## Finding a crystal with a given effective hole mass among crystals of three elements

Task: among 13 crystals of three elements, find one whose effective hole mass is 0.249 mₑ, within 0.050 mₑ. Candidates are computed one after another. We use mBJ in VASP. A separate relaxation with PBEsol gave the crystal structures.

The band gap of every candidate is known from earlier calculations. It is shown below.

\begin{tabular}{lrr}
\hline
candidate & structure & band gap (eV) \\
\hline
InBN2 & R3m & 1.6 \\
B2SbAs & R3m & 1.1 \\
Mg2SnS3 & P-3m1 & 1.6 \\
Al3As2P & Cm & 2.2 \\
BeCd2Se3 & I-4m2 & 2.3 \\
CdHg2S3 & Imm2 & 1.2 \\
Na2LiSb & P6\_3mc & 1.9 \\
GaInO3 & P6\_3/mmc & 3.7 \\
Sc4InN5 & C2/m & 1.7 \\
LuAlO3 & P-3m1 & 4.9 \\
Mg3Cd5O8 & P3m1 & 1.6 \\
MgCdO2 & P-4m2 & 2.8 \\
YAlN2 & Pmmn & 1.9 \\
\hline
\end{tabular}

Among crystals of three elements, a larger band gap mostly goes with a larger effective hole mass. Earlier results show this. We use it to pick the next candidate.

We start with Mg2SnS3. The result is 0.561 mₑ.

Too high. The next candidate needs a smaller band gap. We take B2SbAs, at 1.1 eV. The result is 0.245 mₑ.

This crystal fits. The search is complete after two runs.